Here the question is which of 10 crystals of space group I-4m2 reaches a band gap of 0.606 eV within 0.100 eV, answered by calculating one candidate at a time with HSE03 in VASP. Before these calculations, the structures had been relaxed with r2SCAN.

Already available for all candidates is the mean atomic mass, as listed here.

```
candidate   mean atomic mass (u)
LaNbSiGeO8                  38.4
MgScSe2I                    70.8
LaNbGe2O8                   42.1
In2BBi2P                   114.9
Hg5TeSe2S2                 135.3
Ga3Sb2As                    87.9
AlIn2Bi2P                  117.6
Pb5TeSe2S2                 138.6
Cd5TeSe2S2                  91.2
LaNbSi2O8                   34.7
```

The choice of candidates was guided by earlier results for crystals of space group I-4m2, in which those with a higher mean atomic mass mostly show a smaller band gap.

First in line is LaNbGe2O8, yielding 3.626 eV.

The value lies above the target. The search therefore moves to AlIn2Bi2P, whose mean atomic mass of 117.6 u is higher, and obtains 0.000 eV.

Next, In2BBi2P is chosen, since its mean atomic mass of 114.9 u lies nearest to 105.0 u, where a straight line through the last two results meets the target. It gives 0.000 eV.

Since the value falls short, a candidate with a lower mean atomic mass comes next. That is Ga3Sb2As (87.9 u), which gives 0.537 eV.

This crystal is therefore the one sought, and the search ends here.